Among 13 films with (11-20) faces, we look for an electron affinity of 3.81 eV, give or take 0.06 eV. The candidates are calculated one after another using PBE+D4 in VASP. Before these calculations, all structures had been relaxed with PBE. For each candidate, the band gap is known from earlier calculations and appears below.

\begin{tabular}{lrrr}
\hline
candidate & crystal structure & film & band gap (eV) \\
\hline
Sr2AgAuBi2(11-20) & P-6m2 & 4.9 Å & 0.584 \\
GaInSbAs(11-20) & P3m1 & 4.4 Å & 1.552 \\
K2BrCl(11-20) & R-3m & 9.2 Å & 3.995 \\
In2SbP(11-20) & – & 9 Å, Sb at the surface & 0.851 \\
LiAlS2(11-20) & R3m & 3.8 Å & 3.540 \\
Zn3Se2S(11-20) & P3m1 & 8.0 Å & 2.017 \\
Cd2SeS(11-20) & R-3m & 7.9 Å & 0.268 \\
Al5As3P2(11-20) & R3m & 4.0 Å & 2.059 \\
Zn2CdHgS4(11-20) & P3m1 & 10.0 Å & 1.487 \\
AlAgTe2(11-20) & R-3m & 8.2 Å & 2.136 \\
In4BiSbP2(11-20) & – & 9 Å, Bi at the surface & 0.798 \\
CdS(11-20) & wurtzite & 8.4 Å & 1.847 \\
AlBSb2(11-20) & R3m & 8.1 Å & 0.404 \\
\hline
\end{tabular}

In earlier results for films with (11-20) faces, band gap and electron affinity mostly move in opposite directions: a larger band gap tends to mean a smaller electron affinity. First up is In2SbP(11-20). Its electron affinity is 4.00 eV. Too high. We move to Zn2CdHgS4(11-20), whose band gap is larger at 1.487 eV, and get 4.39 eV. This time the rule of thumb fails: Zn2CdHgS4(11-20) takes us further from the target, which shows that the band gap alone does not decide the outcome. We continue. We need to come down, so we try a larger band gap: AlAgTe2(11-20) at 2.136 eV, which gives 3.40 eV. Drawing a straight line through the two latest results suggests a band gap of about 1.867 eV. The closest remaining candidate is CdS(11-20) (1.847 eV), which gives 4.28 eV. A straight line through the last two results puts the target at a band gap of about 2.001 eV. Of the crystals left, Zn3Se2S(11-20) comes nearest, at 2.017 eV, and gives 3.81 eV. This is close enough, so the search ends with this crystal after five runs.